The question was at which biaxial strain in the (110) plane the density of MgGa2GeN4 (I-4) would reach 5.389 g/cm³, within 0.020 g/cm³. Calculations with PBEsol in VASP were used to answer it. Calculations could be performed at -1.5, 0, +1.5 and +3 %, and at these settings alone.

A first run was made at 0 %. It gave 5.267 g/cm³. The value obtained so far was too low. Since stretching a crystal usually lowers its density, the next run used -1.5 %, which gave 5.380 g/cm³. It fell within the tolerance, so the search stopped at this point.